## Finding the biaxial strain in the (001) plane that gives BaSrHf2O6 (Fm-3m) the wanted volume per atom

At which biaxial strain in the (001) plane does BaSrHf2O6 (Fm-3m) have a volume per atom of 13.659 Å³? We accept a deviation of 0.040 Å³. The calculations use r2SCAN in VASP. The available settings are -3.6, -2.4, -1.2 and 0 %. No other values can be used.

Run 1 is at 0 %. We get 14.145 Å³. With -1.2 % we get 13.890 Å³. We chose this setting because the last value was too high and stretching a crystal usually gives it more volume. From the last two runs, a straight line points to about -2.3 %. We use -2.4 %, the nearest available setting. The result is 13.642 Å³. This lies within the tolerance. The search took three runs.

For reference, the table below lists the runs in the order in which they were carried out.

```
strain (%)	volume per atom (Å³)
0	14.145
-1.2	13.890
-2.4	13.642
```